The biaxial strain in the (0001) plane at which the density of HfMoN2 (P-6m2) reaches 10.897 g/cm³, within 0.040 g/cm³, was determined by calculations with PET-OMAD-S in UPET 0.3.1. Calculations are restricted to the settings -4.5, -3, -1.5 and 0 %, and no others can be run.

The search was started at 0 %, where 10.164 g/cm³ was obtained. Because the result so far was too low and stretching a crystal usually lowers its density, −1.5 % was chosen next. It gave 10.404 g/cm³. A linear estimate from the last two runs puts the target at about −4.6 %, so the nearest setting available, −4.5 %, was used next. It gave 10.904 g/cm³. The tolerance is met by this value, so the search was concluded.